**Finding a crystal with a chosen minimum direct gap among crystals of three elements**

To find which of 15 crystals of three elements has a minimum direct gap of 5.914 eV within 0.200 eV, I calculated the minimum direct gap for one candidate at a time with r2SCAN in the unnamed plane-wave code.

Earlier calculations give the following formation energies for the candidates:

```
candidate	formation energy (eV/atom)
CaBe3O4 (I-42m)	-2.728
VFeBi (half-Heusler)	0.341
HgPbTe2 (P-4m2)	-0.191
ScPO4 (I-4)	-3.017
BePbN2 (I-42d)	0.031
AlInO3 (R3c)	-2.520
Al5InSb6 (P31m)	-0.257
Sn3CO8 (C2)	-1.504
CuScO2 (R-3m)	-2.601
Cs2ZrF6 (Fm-3m)	-3.663
In2TeS (Fmmm)	-0.457
Li2PbO2 (P2_12_12_1)	-1.611
CuAgCl2 (P3m1)	-0.564
InAuO2 (P6_3/mmc)	-1.170
ScCuSe2 (I-42d)	-1.146
```

What helps in picking candidates is that, for crystals of three elements, earlier results mostly pair a higher formation energy with a smaller minimum direct gap.

Starting with Li2PbO2, the result is 2.472 eV.

Too low. A lower formation energy should help, so Cs2ZrF6 is next, with a formation energy of −3.663 eV/atom, and it gives 7.891 eV.

The linear estimate through the last two runs is a formation energy near −2.914 eV/atom. The best match left is ScPO4, with −3.017 eV/atom, giving 5.792 eV.

So this crystal is the one, found after three runs.